For Zn8Ag5 (I-43m), the uniaxial stress is to be brought to -1.03 GPa, within 0.30 GPa, by varying the strain along [111] under uniaxial stress. Calculations with PBEsol in VASP 6.6.1 supply the values. Results can be obtained at -3, -1.5, +1.5 and +3 %, but not at intermediate settings.

At +3 %, the starting point, the result is 2.79 GPa. So far the result is too high. It is known that more stretching needs more tensile stress. The search therefore moves to -1.5 %, which gives -1.19 GPa. This meets the tolerance. The search is complete. An interpolation between the runs places the exact value of -1.03 GPa near -1.32 %.